At which pressure does ReWTe4 (P-6m2) have a volume per atom of 23.24 Å³? A deviation of up to 0.10 Å³ is accepted. The search uses rev-vdW-DF2 calculations run in VASP 6.6.1. Calculations can be performed at 0, 1.5, 3 and 4.5 GPa and at no other setting.

The first setting is 3 GPa. It yields 23.92 Å³. The current value is too high. It is known that pressure lowers the volume per atom. The next setting is chosen on that basis. The run uses 4.5 GPa. It gives 23.27 Å³. This value is within the tolerance around the target of 23.24 Å³. The search is complete after two runs.